You want to know which of 10 crystals of space group F-43m that contain selenium comes to a shear modulus of 17.2 GPa, give or take 0.7 GPa. I work through them one at a time with MACE-MPA-0 in MACE 0.3.16.

Earlier calculations give the mean nearest-neighbour distance for each candidate, listed below.

```
candidate    mean nearest-neighbour distance (Å)
Cr4InAuSe8                                2.5570
Ta4InTe4Se4                               2.6263
CaMn4ZnSe8                                2.5747
InCo4AuSe8                                2.4369
Ta4AlTe4Se4                               2.5783
InMo4Se8                                  2.5175
Zn8SeS6O                                  2.2532
Ta4FeTe4Se4                               2.5662
V4InAuSe8                                 2.5504
FeMo4Se8                                  2.4492
```

For crystals of space group F-43m that contain selenium, earlier results show the shear modulus mostly falling as the mean nearest-neighbour distance rises. I use this to pick the next candidate. FeMo4Se8 goes first, at 38.8 GPa. Since the result lies above the target, I pick Ta4InTe4Se4, whose mean nearest-neighbour distance is larger at 2.6263 Å. It gives 16.9 GPa. This meets the target 17.2 GPa within the tolerance, and the search ends with this crystal.